The question is simple to state: what biaxial strain in the (001) plane gives Sc3GaInN5 (Cm) a density of 5.541 g/cm³, to within 0.010 g/cm³? Calculations with PET-OMat-S in UPET provide the answer. The settings at which I am able to carry out runs are -2.4, -1.2, 0, +1.2 and +2.4 %.

The first run, at −2.4 %, gives 5.739 g/cm³.

My result is too high at this point. Since stretching a crystal usually lowers its density, the next setting should be −1.2 %. It gives 5.680 g/cm³.

A straight line through the last two runs reaches the target at about +1.6 %. The nearest setting available is +1.2 %, which gives 5.535 g/cm³.

That is close enough to the target of 5.541 g/cm³, and I stop after three runs.